The aim is to find, among 9 films that contain tin, one whose surface energy is 0.552 J/m² within 0.050 J/m². Candidates are done one at a time, with LDA in GPAW 26.7.0. For each candidate, the mean nearest-neighbour distance is already known from earlier calculations. The values follow.

| candidate | crystal structure | film | mean nearest-neighbour distance (Å) |
|---|---|---|---|
| MnGaSn(100) | P4/nmm | 8.1 Å | 2.5084 |
| MgSnSeS(11-20) | R3m | 5.9 Å | 2.5369 |
| SnF2(111) | fluorite | 16.7 Å | 2.3187 |
| Cs2SnCl6(111) | Fm-3m | 17.3 Å | 2.6696 |
| BaSnS2(010) | P2_1/c | 17.8 Å | 2.6643 |
| BeSnAs2(11-20) | R3m | 5.9 Å | 2.3148 |
| HfSnO4(100) | Cmmm | 10.1 Å | 1.9990 |
| GeSn2C(11-20) | R3m | 3.9 Å | 2.1899 |
| Si2GeSnC2(11-20) | P3m1 | 5.2 Å | 1.9526 |

Earlier results on films that contain tin give a trend. Where the mean nearest-neighbour distance is larger, the surface energy is mostly lower. The choice of candidate follows it.

The first calculation, for BeSnAs2(11-20), gives 0.834 J/m². Since this exceeds the target, the search moves to a larger mean nearest-neighbour distance. MnGaSn(100) has 2.5084 Å and gives 1.327 J/m². Against the rule of thumb, MnGaSn(100) moved the result further from the target. The mean nearest-neighbour distance alone does not settle it. The search continues. Since the value lies above the target, BaSnS2(010) is chosen next for its larger mean nearest-neighbour distance of 2.6643 Å. It yields 0.293 J/m². The value is too low. So the next pick is MgSnSeS(11-20), whose mean nearest-neighbour distance is smaller, at 2.5369 Å. It gives 0.533 J/m². This is the crystal sought. The search took four runs.